The target was a minimum direct gap of 3.981 eV for Ba3ZrTi2O9 (Pmm2), within 0.010 eV, reached by varying the strain along [001] under uniaxial stress. The calculations used HSE06 in VASP 6.6.1. The calculations used structures relaxed beforehand with r2SCAN. Runs were possible only at -2, -1, 0, +1 and +2 %.

The search started at 0 %, which gave 4.041 eV. Since the result was too high and the direction was not yet known, a run at -2 % was added. It returned 3.925 eV.

A linear estimate from the last two runs put the target near -1.0 %. The run at -1 %, the closest setting available, gave 3.986 eV. This was within the tolerance, and the search for 3.981 eV ended after three runs.